## Searching among films that contain tin for a target ionisation energy

Here the search runs over 10 films that contain tin, seeking an ionisation energy of 4.033 eV within 0.100 eV. We compute one candidate at a time, with PBEsol in VASP.

We already have the mean nearest-neighbour distance for each candidate from previous calculations:

```
candidate	crystal structure	film	mean nearest-neighbour distance (Å)
SnS(010)	Pnma	6.0 Å	2.495
Ge4SnTe2S3(11-20)	R3m	4.0 Å	2.514
SnSiO4(010)	Cmmm	12.9 Å	1.849
SnPbTe2(110)	–	10 Å, Sn at the surface	3.088
HfSnO4(010)	P2_1/m	3.4 Å	1.980
IrSnO4(110)	I4_1md	9.3 Å	1.972
GeSnS2(010)	Cm	7.8 Å	2.489
SnSe(001)	rock salt	8.9 Å	2.878
Ge3Sn2Te5(11-20)	–	10 Å, Sn at the surface	2.829
GeSnO4(100)	Pmn2_1	9.2 Å	1.893
```

We choose with a rule drawn from earlier results for films that contain tin: a larger mean nearest-neighbour distance mostly means a lower ionisation energy.

The search begins with IrSnO4(110), which gives 6.226 eV. Too high. The next candidate, Ge4SnTe2S3(11-20), has a larger mean nearest-neighbour distance (2.514 Å) and gives 4.920 eV. From a straight line through the last two results, the target should lie at a mean nearest-neighbour distance of about 2.882 Å. Among the remaining crystals, SnSe(001) is closest with 2.878 Å. Its result is 4.073 eV. So this crystal is the answer, matching 4.033 eV closely enough.